# Screening crystals of space group P4/mmm for a given formation energy

The question is which of 10 crystals of space group P4/mmm has a formation energy within 0.060 eV/atom of -1.501 eV/atom. Calculations with PBE in VASP are made for one candidate after another.

The table below lists the mean nearest-neighbour distance for each candidate. The values come from earlier calculations.

```json
[
  {"candidate": "SrCa", "mean nearest-neighbour distance (Å)": 4.07},
  {"candidate": "Sm2TiAlO6", "mean nearest-neighbour distance (Å)": 2.06},
  {"candidate": "ZnFeO2", "mean nearest-neighbour distance (Å)": 2.03},
  {"candidate": "PdPt", "mean nearest-neighbour distance (Å)": 2.79},
  {"candidate": "MoSeO2", "mean nearest-neighbour distance (Å)": 2.06},
  {"candidate": "TaCrN2", "mean nearest-neighbour distance (Å)": 2.13},
  {"candidate": "CdPb3Te2S2", "mean nearest-neighbour distance (Å)": 3.08},
  {"candidate": "CaGeSn2O6", "mean nearest-neighbour distance (Å)": 2.20},
  {"candidate": "FeNi7Pt6", "mean nearest-neighbour distance (Å)": 2.56},
  {"candidate": "Ga2Fe", "mean nearest-neighbour distance (Å)": 2.55}
]
```

Among crystals of space group P4/mmm, a larger mean nearest-neighbour distance mostly goes with a higher formation energy, as earlier results show. The search uses this to choose the next candidate.

The search starts with CdPb3Te2S2, which gives -0.357 eV/atom.

The result is above the target. The next candidate, CaGeSn2O6, has a smaller mean nearest-neighbour distance of 2.20 Å and gives -1.528 eV/atom.

This value is within the tolerance. The search thus ends after two runs with this crystal.